Finding a target maximum zone-centre phonon frequency without LO shift among crystals of space group Cmmm

The search covers 14 crystals of space group Cmmm. Target: a maximum zone-centre phonon frequency without LO shift of 678 cm⁻¹, within 20 cm⁻¹. Each run is one PET-OMat-S calculation in UPET for one candidate.

Here is the mean nearest-neighbour distance for each candidate, taken from earlier calculations.

| candidate | mean nearest-neighbour distance (Å) |
|---|---|
| HfTiSe4 | 2.5669 |
| TiGeO4 | 1.9301 |
| MnFe6Pt | 2.4675 |
| NiAg7 | 2.8471 |
| ZrGeO4 | 1.9628 |
| CdFe4PbB4 | 2.1250 |
| Sr3HfSn2S9 | 2.6413 |
| AlCo2Mo | 2.5557 |
| ZrHfTi2N4 | 2.2050 |
| Cd3SnS4 | 2.7630 |
| Al6CoRh5 | 2.5547 |
| Al6CuPt3Rh2 | 2.6378 |
| MnFe14Co | 2.4518 |
| RuMo3Si8 | 2.5004 |

Among crystals of space group Cmmm, earlier results link mean nearest-neighbour distance and maximum zone-centre phonon frequency without LO shift: those with a larger mean nearest-neighbour distance mostly have a lower maximum zone-centre phonon frequency without LO shift. This helps us pick.

1. We start with Al6CoRh5. The result is 393 cm⁻¹.
2. Below the target. Next candidate: CdFe4PbB4, with a smaller mean nearest-neighbour distance of 2.1250 Å. Result: 890 cm⁻¹.
3. A straight line through the last two results puts the target at a mean nearest-neighbour distance of about 2.3083 Å. Of the remaining candidates, ZrHfTi2N4 comes nearest (2.2050 Å). It gives 625 cm⁻¹.

The search ends here without a match. The results so far and the search rule place the wanted mean nearest-neighbour distance between 2.1250 Å and 2.2050 Å. No untried candidate falls in that range. The closest result is that of ZrHfTi2N4, at 625 cm⁻¹.